# A target elastic constant C13 in crystals of three elements

Which of these 13 crystals of three elements has an elastic constant C13 of 21.4 GPa, within 5.0 GPa? We'll check them one by one, using PBE in VASP. Earlier calculations gave the volume per atom for every candidate. The table lists them.

| candidate | volume per atom (Å³) |
|---|---|
| Sc2GaN3 (I4/mmm) | 11.063 |
| SrMg2Bi2 (P-3m1) | 32.693 |
| AlBN2 (P3m1) | 8.351 |
| ZnSiO3 (R32) | 9.196 |
| Pb2TeS (R-3m) | 31.009 |
| MgCd2Te3 (P6_3mc) | 35.683 |
| Mg3HgS4 (P3m1) | 23.998 |
| NaAu3Se2 (P-3m1) | 28.002 |
| Sc2PI3 (P4/mmm) | 30.336 |
| NiAu2Pd (P4/mmm) | 15.476 |
| Si3Ge2Sn (P3m1) | 23.810 |
| CsLiI2 (P-3m1) | 41.179 |
| Hf2TaC3 (I4/mmm) | 12.043 |

Earlier results on crystals of three elements tell us something. Volumes per atom and elastic constants C13 mostly move in opposite directions there. A larger volume per atom points to a lower elastic constant C13. That guides the search.

First candidate: CsLiI2. Result: 7.8 GPa.

The value is too low, so we move to a smaller volume per atom. We take MgCd2Te3 (35.683 Å³) and get 22.6 GPa.

That is within the tolerance of the target. So we have found it, after two runs.